### In search of the right pressure: the minimum direct gap of LiLaTi2O6 (I-42m)

At which pressure does the minimum direct gap of LiLaTi2O6 (I-42m) reach 2.10 eV, within 0.01 eV? Calculations with LDA in Quantum ESPRESSO 7.5 are used to answer this question. Relaxation of the crystal structures preceded these calculations and was carried out with r2SCAN. Within this study, a crystal can be computed at 0, 3, 6 and 9 GPa only.

A first calculation at 9 GPa yields 2.18 eV. Since the first run already used an extreme setting and its result came out too high, there was no choice about the direction of the next step. That step was 3 GPa, with a result of 2.10 eV. The result falls within the tolerance, which concludes the search.